The target is a minimum direct gap of 0.7 eV, within 0.1 eV, and the candidates are 8 crystals that contain copper. Calculations with PBE in Quantum ESPRESSO 7.5 are run for one of them at a time.

Each candidate's mean atomic mass is known in advance. Here they are.

```
candidate              mean atomic mass (u)
GaCuPCl (R3m)                         49.92
AlGaCu2O4 (P2/m)                      35.97
AlGaCu2S4 (P-3m1)                     44.00
AlCuAsBr (I2_12_12_1)                 61.34
AlCuO2 (P6_3/mmc)                     30.63
CsCu3O2 (P-3m1)                       59.26
CsCuH4SO5 (Cm)                        26.05
KLiCu2Te2 (P-3m1)                     71.39
```

Earlier results for crystals that contain copper show that those with a higher mean atomic mass mostly have a smaller minimum direct gap, and this guides the choice. For AlGaCu2O4, the first candidate, the minimum direct gap is 1.3 eV. The result exceeds the target. Next comes GaCuPCl, with a higher mean atomic mass of 49.92 u, and it gives 1.3 eV. We are above the target, so we move to a higher mean atomic mass and take AlCuAsBr (61.34 u). The result is 1.2 eV. That is too high, so we turn to a crystal with a higher mean atomic mass: KLiCu2Te2, whose mean atomic mass is 71.39 u. It gives 0.7 eV. That matches the target of 0.7 eV, so this crystal is the one sought.